## How I found the biaxial strain in the (11-20) plane for a chosen volume per atom in NiPt (P3m1)

Here the goal is a volume per atom of 13.479 Å³ for NiPt (P3m1), to within 0.020 Å³, by adjusting the biaxial strain in the (11-20) plane. I did the calculations with MEAM in LAMMPS. Keep in mind that I can only compute at -1.6, -0.8, 0, +0.8 and +1.6 %.

At -0.8 % the first calculation gives 13.139 Å³. So far the value is too low. We know that stretching a crystal usually gives it more volume, so the next setting I tried was +0.8 %. It gave 13.351 Å³.

From a linear estimate on the last two runs, the target should be at about +1.77 %. I went with +1.6 %, the nearest option, and it gives 13.469 Å³. Since this is within the tolerance, I ended the search here.